### Finding the share of Se replaced by S at which VCu3Se4 (P-43m) reaches a given volume per atom

Problem: find the share of Se replaced by S for which the volume per atom of VCu3Se4 (P-43m) equals 22.18 Å³ within a tolerance of 0.10 Å³. Calculations use PET-OMat-S in UPET 0.3.1. Consider only 0, 25, 50, 75 and 100 %, since runs at any other setting are not possible here.

At 75 %, the calculation yields 20.36 Å³.

The first value lies below the target. A second run at 100 % is needed to find the direction, and it yields 19.82 Å³.

The last step went the wrong way. The next run is therefore at 50 %, on the other side, and gives 20.93 Å³.

The change was in the right direction but insufficient. Continuing to 25 % gives 21.57 Å³.

A linear estimate based on the last two runs gives about 1 %. At 0 %, the nearest available setting, the result is 22.19 Å³.

The tolerance is satisfied, and the search is complete.

The complete sequence of runs is summarized below.

| share replaced (%) | volume per atom (Å³) |
|---|---|
| 75 | 20.36 |
| 100 | 19.82 |
| 50 | 20.93 |
| 25 | 21.57 |
| 0 | 22.19 |